### A target formation energy among crystals that contain tungsten

The task is to find, among 10 crystals that contain tungsten, one with a formation energy of -0.306 eV/atom, give or take 0.020 eV/atom. Each candidate is calculated in turn with optB88-vdW in CP2K. The following table shows the mean nearest-neighbour distance of each candidate. These values come from earlier calculations.

```
candidate           mean nearest-neighbour distance (Å)
WSe2 (Pmn2_1)                                    2.5689
WSeS (R3m)                                       2.4751
W2Te3Se (P2_1/m)                                 2.7220
TiVW2C2 (Pm)                                     2.0830
W2Mo2TeSe7 (Pm)                                  2.5776
WSnSe4 (Imma)                                    2.5990
TaW3Te2Se6 (P-6m2)                               2.6144
TiAl6W (C2/m)                                    2.6950
WS3 (P4/nmm)                                     2.2289
ZrW2N3 (P-3m1)                                   2.1769
```

Earlier results for crystals that contain tungsten show a pattern. Those with a larger mean nearest-neighbour distance mostly have a higher formation energy. That helps steer the search.

Starting with W2Te3Se, we get -0.138 eV/atom. That is too high, so the next candidate should have a smaller mean nearest-neighbour distance. The choice is WSe2, whose mean nearest-neighbour distance is 2.5689 Å. It gives -0.460 eV/atom. Following a straight line through the last two points leads to a mean nearest-neighbour distance of about 2.6421 Å. Among the remaining crystals, TaW3Te2Se6 is closest, at 2.6144 Å. It yields -0.445 eV/atom. The result falls short. We turn to a crystal with a larger mean nearest-neighbour distance: TiAl6W, at 2.6950 Å. Its result is -0.296 eV/atom. This crystal is the one the search was looking for.